Finding which of the 8 crystals that contain carbon has a bulk modulus of 253 GPa, within 4 GPa, meant calculating the candidates one after the other, which I did with PET-OMat-S in UPET.

From earlier calculations, the formation energy of each candidate is already known, as the table below shows.

```
candidate   structure  formation energy (eV/atom)
Nb4MoCN4          R3m                     -0.6950
TiVC             P3m1                     -0.5687
ZrTaCN         P4/mmm                     -1.1660
Cr3Al4C6         R-3m                      0.1379
ZrNbCN           Pmmm                     -1.0815
HfMoCN             Pm                     -0.6274
Ta5Nb3C2N2         Pm                     -0.7175
Nb3CN2           Immm                     -0.8315
```

The choice was guided by earlier results for crystals that contain carbon, where those with a higher formation energy mostly have a lower bulk modulus.

1. I started with Cr3Al4C6, whose bulk modulus came out at 179 GPa.
2. This was too low, which called for a lower formation energy. I chose HfMoCN at -0.6274 eV/atom, and the result was 255 GPa.

That matches 253 GPa, so this crystal is the one the search was after.